The task: find the biaxial strain in the (001) plane at which LaC2 (I4/mmm) has a volume per atom of 17.4 Å³, within 0.1 Å³. We use WC in SIESTA for each run. The calculations can be done at -1.2, 0, +1.2 and +2.4 %. No other settings are available.

First run: at -1.2 %, we get 16.3 Å³. The last value was too low. Since stretching a crystal usually gives it more volume, the right move is toward 0 %. The result there is 16.6 Å³. A straight line through the last two points meets the target at roughly +3.2 %. So we try +2.4 % next. The result is 17.4 Å³. That is within the tolerance, so the search stops here.